# Finding a suitable transverse speed of sound among crystals of four elements

This example shows how to search 8 crystals of four elements for a transverse speed of sound of 4.197 km/s, to within 0.100 km/s, by calculating the transverse speed of sound of one candidate at a time with PET-OMat-S in UPET 0.3.1. Earlier calculations give the mean nearest-neighbour distance for every candidate, as shown here.

| candidate | mean nearest-neighbour distance (Å) |
|---|---|
| NiPd3PtSi5 (P4mm) | 2.5929 |
| InCuAgPd (P3m1) | 2.7212 |
| AlInBSb3 (Cc) | 2.4710 |
| Nb2InAsS4 (P-3m1) | 2.5374 |
| Fe3CoAg4Pt4 (Pmm2) | 2.7095 |
| TiCo6Si5Ge (P-6m2) | 2.3635 |
| MgAl4As4Se (R3m) | 2.4850 |
| Zn5TeSe2S2 (I-4m2) | 2.4538 |

A helpful pattern from earlier results on crystals of four elements is that a larger mean nearest-neighbour distance usually comes with a lower transverse speed of sound. We follow it when choosing. Our first calculation is for InCuAgPd, and it gives 1.591 km/s. That is too low, so we pick a crystal with a smaller mean nearest-neighbour distance: TiCo6Si5Ge, whose mean nearest-neighbour distance is 2.3635 Å. It gives 4.378 km/s. A straight line through the last two results puts the target at a mean nearest-neighbour distance of about 2.3867 Å. Of the crystals left, Zn5TeSe2S2 comes nearest, with 2.4538 Å, and it gives 2.397 km/s. Let us take stock after three runs. The results and the rule we followed both point to mean nearest-neighbour distance between 2.3635 Å and 2.4538 Å for the crystal we are looking for. Unfortunately, no untried candidate lies in that window, and so we stop. For the record, TiCo6Si5Ge came closest, with 4.378 km/s.